Problem: at which strain along [11-20] under uniaxial stress does the transverse strain of ZrN (NiAs type) reach 0.16 %, within 0.03 %? We answer this with calculations using LDA in SIESTA 5.4.2. The allowed settings are -1.5, -0.75, +0.75 and +1.5 %, and no others.

The first run is at +1.5 %. It gives -0.33 %. The value so far is too low. We know that a crystal that is stretched in one direction usually shrinks across it. This tells us which side to search. The next setting is -0.75 %, and it gives 0.16 %. The result agrees with the target 0.16 % within the tolerance. We stop after two runs.